A search for a set minimum direct gap across crystals that contain nitrogen

Among 15 crystals that contain nitrogen, we look for one whose minimum direct gap equals 3.49 eV within 0.20 eV. VASP calculates the minimum direct gap at the PBEsol level for one candidate at a time.

The following table gives the mean nearest-neighbour distance of the candidates, taken from earlier calculations.

| candidate | structure | mean nearest-neighbour distance (Å) |
|---|---|---|
| AlB3N4 | P-43m | 1.64 |
| ScIn3Bi2N6 | C2 | 2.30 |
| Sr2CN2Cl2 | C2/m | 2.12 |
| Ga7BN8 | Pm | 1.83 |
| ScInN2 | P4/nmm | 2.23 |
| ScGaN2 | Pmc2_1 | 1.98 |
| Y2AlGaN4 | Cm | 1.99 |
| YSc2InN4 | P1 | 2.25 |
| AlGa4N5 | I-4m2 | 1.93 |
| YScAl2N4 | R3m | 2.16 |
| YAl3N4 | Cm | 1.93 |
| ZrSi5N8 | F-43m | 1.86 |
| BC2N | P222_1 | 1.55 |
| AlNO4 | P6_3mc | 1.40 |
| YGa3InN5 | Imm2 | 2.14 |

Earlier results show a trend within crystals that contain nitrogen. A larger mean nearest-neighbour distance mostly comes with a smaller minimum direct gap, which points to the next candidate. The first calculation, for YGa3InN5, returns a minimum direct gap of 0.80 eV. Below target. Next comes AlB3N4, with a smaller mean nearest-neighbour distance (1.64 Å), and the result is 3.43 eV. This crystal satisfies the target of 3.49 eV within the tolerance, and the search closes after two runs.